Finding the pressure that gives Ba4NbInO8 (C2/m) a chosen lattice parameter b

At what pressure does the lattice parameter b of Ba4NbInO8 (C2/m) come to 4.1594 Å, give or take 0.0070 Å? This search answers the question with MACE-MPA-0 calculations run in MACE. Runs are available at 0, 3, 6 and 12 GPa and at no other settings.

We begin at 12 GPa and obtain 4.0750 Å. The value obtained so far is too low. Since pressure usually shortens the lattice parameters, the next run uses 6 GPa, which gives 4.1366 Å. A straight line through the last two runs reaches the target at about 3.8 GPa. The nearest available setting is 3 GPa, which gives 4.1737 Å. The target of 4.1594 Å is bracketed by the results of the adjacent settings 3 GPa and 6 GPa, and neither result lies within the tolerance. This ends the search without a match. The best available is 3 GPa, with 4.1737 Å, while a straight line between the two results gives about 4.2 GPa as the setting that would reach the target.